Search among crystals that contain strontium for a given volume per atom

Candidates are drawn from 12 crystals that contain strontium, and for each in turn the volume per atom is calculated with LAK in VASP 6.6.1. The aim is a value of 10.69 Å³, within 0.70 Å³.

The mean atomic mass of each candidate is already known and is listed below.

| candidate | structure | mean atomic mass (u) |
|---|---|---|
| Sr2LuFeO6 | Fm-3m | 50.20 |
| Sr2AgSbO6 | I4/m | 50.09 |
| SrPbO3 | Imma | 68.56 |
| LiSrH3 | cubic perovskite | 19.52 |
| SrSnS3 | cubic perovskite | 60.50 |
| Sr4SeS3 | Pm-3m | 65.70 |
| SrSnO3 | cubic perovskite | 50.87 |
| SrSbP | P4/nmm | 80.12 |
| Sr2GaBiO6 | Fm-3m | 54.99 |
| Sr2NCl | R-3m | 56.17 |
| SrCa2AsBr3 | P4/mmm | 68.92 |
| Sr2LaNbO6 | P4/mmm | 50.30 |

Among crystals that contain strontium, a higher mean atomic mass has mostly gone with a larger volume per atom in earlier results, and the choice is guided by this. For Sr2LuFeO6, the first candidate, the volume per atom comes out at 13.01 Å³. The value lies above the target, so Sr2AgSbO6, whose mean atomic mass of 50.09 u is lower, is calculated next, giving 13.80 Å³. Sr2AgSbO6 does not follow the expected tendency: its result moves away from the target, so factors other than the mean atomic mass play a part. With the result above the target, LiSrH3 follows, having a mean atomic mass of 19.52 u, which is lower. Its result is 11.12 Å³. This crystal meets the target within the tolerance and is the one sought, found after three runs.